For Ni4Si3Ge (Pm), the biaxial strain in the (010) plane was sought at which the mean nearest-neighbour distance equalled 2.2967 Å to within 0.0008 Å. The mean nearest-neighbour distance was calculated with PBE using VASP. The calculations were restricted to -1.2, 0, +1.2 and +2.4 %, and no other settings were available.

At +2.4 %, the initial calculation yielded 2.3123 Å.

The current value was too high, and because stretching a crystal usually moves its atoms apart, the search turned to the side this implied. At 0 % the result was 2.3028 Å.

A linear estimate from the last two runs placed the target near -1.5 %. The run was made at the closest available setting, -1.2 %, and gave 2.2966 Å.

The target was reached at -1.2 %, with a value of 2.2966 Å. The search had taken three runs.